Goal: pick, from 13 crystals that contain barium, a crystal with a formation energy of −1.6265 eV/atom within 0.1000 eV/atom. The formation energy comes from r2SCAN runs in GPAW, one candidate at a time. Each candidate's mean atomic mass is already known and appears below.

| candidate | mean atomic mass (u) |
|---|---|
| Ba4Ge2TeSe4S3 (Pm) | 88.16 |
| BaSnB2O6 (R-3) | 37.37 |
| BaSrHfSnO6 (P4/n) | 61.81 |
| BaRh2As2 (I4/mmm) | 98.60 |
| Ba2Au2CS (P-6m2) | 118.78 |
| BaTiAl2O6 (P4/mmm) | 33.52 |
| Ba3SrS6 (Imm2) | 69.20 |
| BaMg2Pb (P4/mmm) | 98.28 |
| Ba3Al2Sn2 (Immm) | 100.48 |
| Ba2FeF6 (I4/mmm) | 49.39 |
| Ba2TaBiO6 (Fm-3m) | 76.06 |
| BaRu2As2 (I4/mmm) | 97.86 |
| Ba2SrTi3O9 (Pmm2) | 43.32 |

Among crystals that contain barium, those with a higher mean atomic mass mostly have a higher formation energy, according to earlier results. We use this to choose the next candidate. We start with Ba2Au2CS, which gives −0.2901 eV/atom. Above target. Next comes Ba4Ge2TeSe4S3, with a lower mean atomic mass (88.16 u), and the result is −1.5790 eV/atom. That value meets the target, which identifies this crystal and ends the search.